Determination of the share of N replaced by C at which NaLiSi2Ge2N6 (Cm) reaches a target lattice parameter c

This search determines the share of N replaced by C that brings the lattice parameter c of NaLiSi2Ge2N6 (Cm) to 4.9865 Å, within 0.0010 Å. Calculations use PET-OMat-S+D3(BJ) and are performed in UPET 0.3.1. Runs are available only at the following settings: 0, 5.56, 8.33 and 16.67 %.

The initial calculation at 16.67 % yields 5.0054 Å.
First run: boundary setting, value too high. Consequently only one direction is open. The next run, with 8.33 %, returns 4.9909 Å.
The last two results, joined by a straight line, put the target near 5.8 %. The run is made at 5.56 %, the closest available setting, and gives 4.9867 Å.
At 5.56 %, with 4.9867 Å, the condition is fulfilled, and the search ends after three runs.